**Finding a target band gap among crystals of space group C2**

The task: among 10 crystals of space group C2, find a crystal with a band gap of 2.2 eV, within 0.2 eV. The unnamed code with r2SCAN+D3(BJ)-ATM calculates one candidate after another.

Earlier calculations provide the following values of the formation energy for the candidates.

```
candidate     formation energy (eV/atom)
W2MoSi3Ge3                       −0.0997
LuYCl6                           −2.6515
Li3AlGa2S6                       −1.1193
W2MoSiGe5                         0.0340
In2Au2SeS3                       −0.4719
Bi4S3O3                          −0.7959
HfTiSi3Ge                        −0.4824
Ga4Cu2P2SeS3                     −0.6355
Si4GeSnO12                       −2.5580
ScAlIn2N4                        −0.7857
```

The choice follows a trend from earlier results for crystals of space group C2: those with a higher formation energy mostly have a smaller band gap.

1. The search starts with LuYCl6, whose band gap comes out as 5.2 eV.
2. Since the value is too high, we choose Li3AlGa2S6, with a higher formation energy of −1.1193 eV/atom. The calculation gives 2.3 eV.

So the search ends here, with the crystal it looks for.